We are looking for a crystal among 12 crystals that contain hafnium whose maximum zone-centre phonon frequency without LO shift is 316 cm⁻¹ to within 10 cm⁻¹. The maximum zone-centre phonon frequency without LO shift is calculated for one candidate after another, using rVV10 in the unnamed plane-wave code. We begin with what earlier calculations tell us: the mean nearest-neighbour distance of every candidate, shown in the table below.

```json
[
  {"candidate": "HfTiSe6", "structure": "Pm", "mean nearest-neighbour distance (Å)": 2.59},
  {"candidate": "HfS2", "structure": "CdI2 type", "mean nearest-neighbour distance (Å)": 2.57},
  {"candidate": "ZrHf2Se5S", "structure": "P3m1", "mean nearest-neighbour distance (Å)": 2.68},
  {"candidate": "HfTiO6", "structure": "Pm", "mean nearest-neighbour distance (Å)": 1.81},
  {"candidate": "HfPtSe4", "structure": "P2/m", "mean nearest-neighbour distance (Å)": 2.62},
  {"candidate": "HfZnGe2O5", "structure": "P3m1", "mean nearest-neighbour distance (Å)": 2.05},
  {"candidate": "HfPdTe4", "structure": "P2/m", "mean nearest-neighbour distance (Å)": 2.83},
  {"candidate": "HfTeS", "structure": "P3m1", "mean nearest-neighbour distance (Å)": 2.72},
  {"candidate": "Hf3SnS8", "structure": "P-3m1", "mean nearest-neighbour distance (Å)": 2.58},
  {"candidate": "HfS2", "structure": "R-3m", "mean nearest-neighbour distance (Å)": 2.57},
  {"candidate": "Hf3TaSe6S2", "structure": "P2/m", "mean nearest-neighbour distance (Å)": 2.62},
  {"candidate": "Hf3NbS8", "structure": "P-3m1", "mean nearest-neighbour distance (Å)": 2.54}
]
```

For crystals that contain hafnium, earlier results show that the mean nearest-neighbour distance and the maximum zone-centre phonon frequency without LO shift mostly move in opposite directions, so that a larger mean nearest-neighbour distance goes with a lower maximum zone-centre phonon frequency without LO shift. We used this trend to pick the next candidate.

Our first choice is HfTeS, with a calculated maximum zone-centre phonon frequency without LO shift of 269 cm⁻¹. We need to bring the value up, so the next crystal should have a smaller mean nearest-neighbour distance. We pick ZrHf2Se5S (2.68 Å) and get 287 cm⁻¹. That is too low. The next candidate should have a smaller mean nearest-neighbour distance, so we choose HfPtSe4, with 2.62 Å, and obtain 209 cm⁻¹. The result for HfPtSe4 moved away from the target, against the rule of thumb. So the mean nearest-neighbour distance is not all that counts, and we continue the search. Since we are below the target, we look for a smaller mean nearest-neighbour distance. For Hf3NbS8 it is 2.54 Å, and the result is 329 cm⁻¹. Since we are above the target, we look for a larger mean nearest-neighbour distance. For HfS2 (CdI2 type) it is 2.57 Å, and the result is 322 cm⁻¹. This crystal is therefore the one we set out to find, with 316 cm⁻¹ as the target, and no further candidates needed checking.